Looking through films with (010) faces for the electron affinity we are after

We have 9 films with (010) faces. We want one with an electron affinity of 3.588 eV, give or take 0.100 eV. Each candidate is calculated separately with SCAN in VASP 6.6.1. One point on the geometry. The structures come from an earlier relaxation with PBE.

The table below lists the band gap for each candidate. These values come from earlier calculations.

\begin{tabular}{lrrr}
\hline
candidate & crystal structure & film & band gap (eV) \\
\hline
Si4SeO7(010) & – & 9 Å, Se at the surface & 1.03 \\
AlGa2SbPN(010) & – & 7 Å, Sb at the surface & 1.69 \\
Ga5Sb2As3(010) & Cm & 4.2 Å & 1.33 \\
Zn2Cd3TeSe4(010) & Cm & 4.3 Å & 2.34 \\
Si2N2O(010) & Cmc2\_1 & 11.1 Å & 3.47 \\
Li2ScBiS4(010) & C2/m & 9.5 Å & 1.36 \\
MgSiN2(010) & Pna2\_1 & 16.2 Å & 3.46 \\
NaAlO2(010) & Pna2\_1 & 10.6 Å & 3.49 \\
TiSnO4(010) & Cmmm & 10.1 Å & 1.93 \\
\hline
\end{tabular}

Earlier results for films with (010) faces show a trend. Those with a larger band gap mostly have a smaller electron affinity. We use this to guide the choice. We calculate Si4SeO7(010) first and get 4.929 eV. Too high. We move to Zn2Cd3TeSe4(010), whose band gap is larger at 2.34 eV. That gives 3.599 eV. This is close enough to 3.588 eV. So this crystal is the one we wanted.